Using HSE06 in VASP 6.6.1, we calculate the band gap of 12 crystals that contain indium one by one until a value of 1.55 eV, within 0.09 eV, is found. The crystal structures had been relaxed with r2SCAN before these calculations.

For all candidates, the mean atomic mass is known in advance, as given in the following table.

| candidate | mean atomic mass (u) |
|---|---|
| Cs2InAgI6 (Fm-3m) | 125.0 |
| Y3Sc2InN6 (P2/m) | 46.3 |
| In3SbAs2 (I-4m2) | 102.7 |
| GaIn4As5 (Cm) | 90.4 |
| Al7InAs8 (P-3m1) | 56.4 |
| In2SeS2 (Imm2) | 74.5 |
| GaInCdSe4 (P222) | 87.5 |
| AlGaIn4As6 (P3m1) | 83.8 |
| Al4GaInN6 (Cm) | 31.4 |
| AlGaIn8Sb10 (Cm) | 111.6 |
| Al3InP4 (P-4m2) | 40.0 |
| Ba4Y2ScInSe10 (Cm) | 93.1 |

Earlier results for crystals that contain indium show a tendency for the band gap to be smaller when the mean atomic mass is higher. This is used to guide the selection. Starting with In3SbAs2, we obtain a band gap of 0.21 eV. The result lies below the target. Moving to a lower mean atomic mass, we calculate In2SeS2 (mean atomic mass 74.5 u) and find 1.21 eV. A straight line through the last two results puts the target at a mean atomic mass of about 64.9 u. Of the crystals left, Al7InAs8 comes nearest, with 56.4 u, and gives 0.00 eV. Against the expected trend, Al7InAs8 moves the result away from the target, which shows that the mean atomic mass is not all that counts. We continue the search. With the result below the target, we continue with Al4GaInN6, whose mean atomic mass is lower at 31.4 u. It gives 3.60 eV. From the last two results, a linear estimate suggests a mean atomic mass of about 45.6 u. We therefore calculate Y3Sc2InN6, whose mean atomic mass of 46.3 u is the closest left, and obtain 1.60 eV. This crystal matches the target of 1.55 eV within the tolerance and is the one that was looked for.